## Screening crystals of three elements for a target effective electron mass

The aim is to find which of 11 crystals of three elements has an effective electron mass of 0.582 mₑ, within 0.020 mₑ. The effective electron mass is calculated for one candidate at a time with PBE in VASP. The following values of the band gap come from earlier calculations on the candidates.

| candidate | band gap (eV) |
|---|---|
| AlGa7N8 (Cm) | 1.985 |
| Mg4TeSe3 (P-43m) | 2.086 |
| Al3B5N8 (C2) | 2.941 |
| Al2InN3 (Imm2) | 1.634 |
| SrCN2 (R-3m) | 3.204 |
| YIn4N5 (I4/m) | 0.387 |
| Tl6TeO6 (R-3) | 1.534 |
| MgBe3O4 (I-42m) | 5.686 |
| Na4SnS4 (P-42_1c) | 2.083 |
| Li4AgCl5 (Immm) | 2.796 |
| CuScO2 (R-3m) | 2.267 |

Among crystals of three elements, a larger band gap has mostly gone with a larger effective electron mass in earlier results. The choice of candidates follows this trend. The first candidate is Al3B5N8, with an effective electron mass of 1.068 mₑ. To bring the value down, Tl6TeO6 is calculated next, with a smaller band gap of 1.534 eV. It yields 0.465 mₑ. Joining the two most recent results by a straight line indicates a band gap of about 1.807 eV. Among those left, Al2InN3 (1.634 eV) lies nearest and gives 0.224 mₑ. The rule of thumb fails for Al2InN3, whose result lies further from the target. The band gap is thus not decisive on its own, and further candidates are calculated. To bring the value up, Li4AgCl5 is calculated next, with a larger band gap of 2.796 eV. It yields 0.580 mₑ. This crystal meets the target, which ends the search.